Search among crystals that contain tin for a specified effective hole mass

Which of 13 crystals that contain tin has an effective hole mass of 1.78 mₑ, to within 0.08 mₑ? Candidates are calculated one after another with revTPSS in VASP. For each candidate, the minimum direct gap is available from earlier work and appears in the table below.

```
candidate           minimum direct gap (eV)
ZrGe2SnO6 (R3m)                       2.756
SrCaSn2O6 (Fm-3m)                     1.617
Li2SnTeO6 (R3)                        2.200
MgCdSnO3 (Pmm2)                       0.941
Sn3As4 (P-43m)                        0.763
HfSiSn2O8 (Cmmm)                      2.161
La2Sn2O7 (Fd-3m)                      2.897
ZrSnPb2O6 (R3m)                       2.934
ZrTiSn2O6 (P4mm)                      1.714
TiGe2SnO6 (P4/mmm)                    1.914
SnPb4Te5 (I4/mmm)                     0.535
HfSnPb2O6 (P4/mmm)                    2.498
Mg4SiSnO8 (P3m1)                      2.956
```

In earlier results for crystals that contain tin, those with a larger minimum direct gap have, for the most part, a larger effective hole mass. The selection of candidates takes this into account. Calculated first, ZrTiSn2O6 gives an effective hole mass of 0.46 mₑ. This lies below the target. With its larger minimum direct gap of 2.956 eV, Mg4SiSnO8 is calculated next and gives 3.19 mₑ. A straight line through the last two results puts the target at a minimum direct gap of about 2.315 eV. Among the remaining candidates, Li2SnTeO6 comes nearest, with 2.200 eV, and it gives 2.41 mₑ. Too high, so TiGe2SnO6 is tried next, with a smaller minimum direct gap of 1.914 eV. Its result is 1.29 mₑ. Linear estimation from the two latest results points to a minimum direct gap near 2.039 eV. The remaining candidate closest to this is HfSiSn2O8 (2.161 eV), for which the result is 1.79 mₑ. The result is within the tolerance, and the search ends with this crystal.